We search 14 crystals of two elements for a crystal whose elastic constant C11 is 170.7 GPa to within 10.0 GPa. Each candidate is calculated separately with SevenNet-0, using SevenNet.

The mean nearest-neighbour distance of each candidate is known from earlier calculations and is listed in the table below.

\begin{tabular}{lrr}
\hline
candidate & structure & mean nearest-neighbour distance (Å) \\
\hline
Al2Cu & antifluorite & 2.498 \\
NbZn3 & Cu3Au type & 2.791 \\
ScAs & rock salt & 2.747 \\
ScSb & rock salt & 2.957 \\
CrBe12 & I4/mmm & 2.143 \\
CoGe2 & fluorite & 2.457 \\
NbMo & CsCl type & 2.807 \\
PbTe & rock salt & 3.284 \\
MoB2 & P6/mmm & 1.975 \\
RuO2 & Pa-3 & 2.005 \\
Al2Co & CdI2 type & 2.438 \\
Hf2V & P-6m2 & 2.829 \\
Hf2Co & antifluorite & 2.680 \\
MnPt3 & Cu3Au type & 2.782 \\
\hline
\end{tabular}

The choice is guided by earlier results for crystals of two elements, in which a larger mean nearest-neighbour distance mostly goes with a lower elastic constant C11. Hf2Co is the first candidate. Its result is 197.6 GPa. This is too high, so we move to a crystal with a larger mean nearest-neighbour distance: MnPt3, with 2.782 Å. It gives 265.2 GPa. With MnPt3, the result moved the wrong way. The rule of thumb is only a rough guide, and the mean nearest-neighbour distance is not all that matters. We carry on. Since the result is above the target, the next candidate should have a larger mean nearest-neighbour distance. We choose ScSb (2.957 Å), which gives 100.0 GPa. From a straight line through the two most recent results, the target corresponds to a mean nearest-neighbour distance of about 2.882 Å. The closest remaining crystal is Hf2V (2.829 Å), with a result of 135.8 GPa. The value is too low. NbZn3, whose mean nearest-neighbour distance is smaller at 2.791 Å, comes next and gives 177.1 GPa. This matches the target of 170.7 GPa within the tolerance, so this crystal is the one we were looking for, found after five runs.